Goal of this workflow: among 14 crystals that contain gallium, find one whose formation energy is within 0.040 eV/atom of −0.241 eV/atom. The candidates are calculated one at a time in SIESTA at the WC level. We already have the mean atomic mass of all candidates. Here it is:

\begin{tabular}{lrr}
\hline
candidate & structure & mean atomic mass (u) \\
\hline
LaZn2GaAs & P4/nmm & 82.9 \\
Al3Ga3As2P4 & Cm & 47.0 \\
AlGa2BP2N2 & Pm & 33.4 \\
GaAlN2 & Cm & 31.2 \\
Ga5InSb3P3 & Cm & 76.8 \\
Al2Ga3InAs6 & Cm & 69.0 \\
Al3GaTe3Se & Immm & 76.6 \\
Al2Ga3InAs5P & Cm & 65.3 \\
Al3GaAg4O8 & R-3m & 44.4 \\
GaIn5Sb2As3P & Cm & 95.3 \\
ScAlGaInN4 & P2/m & 39.1 \\
Al3Ga2As4P & Imm2 & 55.1 \\
GaCuS2 & P3m1 & 49.3 \\
Al2Ga3InP6 & P3m1 & 47.0 \\
\hline
\end{tabular}

Among crystals that contain gallium, a higher mean atomic mass has mostly gone with a higher formation energy in earlier results, and the search uses this to choose candidates.

The first candidate is GaCuS2, and its formation energy comes out at −0.511 eV/atom. We need to go up, so we try Al2Ga3InAs5P, whose mean atomic mass of 65.3 u is higher. The calculation gives −0.356 eV/atom. Drawing a straight line through the two latest results, we expect the target near a mean atomic mass of 77.2 u. The closest remaining candidate is Ga5InSb3P3 (76.8 u), which gives −0.187 eV/atom. A straight line through the last two results puts the target at a mean atomic mass of about 73.1 u. Of the candidates left, Al3GaTe3Se comes nearest with 76.6 u, and it gives −0.335 eV/atom. This is where the search stops. Judging by the results and the guiding rule, a matching crystal would have a mean atomic mass somewhere between 76.6 u and 76.8 u. Among the candidates not yet tried, none lies there. The closest result so far is −0.187 eV/atom, for Ga5InSb3P3.